Finding the biaxial strain in the (100) plane that gives VW4Si7Ge3 (Cm) the wanted mean nearest-neighbour distance

This search looks for the biaxial strain in the (100) plane that gives VW4Si7Ge3 (Cm) a mean nearest-neighbour distance of 2.590 Å, within 0.002 Å. All runs use PET-OMat-S in UPET. The available settings are -3.6, -2.4, -1.2 and 0 %, and no others can be run.

The first run, at 0 %, gives 2.596 Å. Given that stretching a crystal usually moves its atoms apart, and with the last value too high, the search moves on to -2.4 %. That run gives 2.573 Å. Since the target falls between -2.4 % and 0 %, the next run is at -1.2 %, in between. The result is 2.589 Å. This is close enough to the target of 2.590 Å, which ends the search after three runs.